Finding the pressure at which ZrTi2TaSi4 (Pmmm) reaches a target change in volume per atom

I looked for the pressure that brings the change in volume per atom of ZrTi2TaSi4 (Pmmm) to -1.45 %, within 0.20 %, using PBEsol in Quantum ESPRESSO and trying one setting after another. I should add that I can only run the calculations at 2, 4, 6 and 8 GPa and at nothing in between.

My starting point was 8 GPa, and the result there was -5.00 %. Since the starting run sat at the extreme end of the range and its result was already too low, the search could only move the other way. I tried 4 GPa next and got -2.66 %.

A straight line through the last two runs reaches the target at about 1.9 GPa, and the nearest setting available is 2 GPa, which gave -1.37 %. Since this lies within the tolerance, the search was complete after three runs.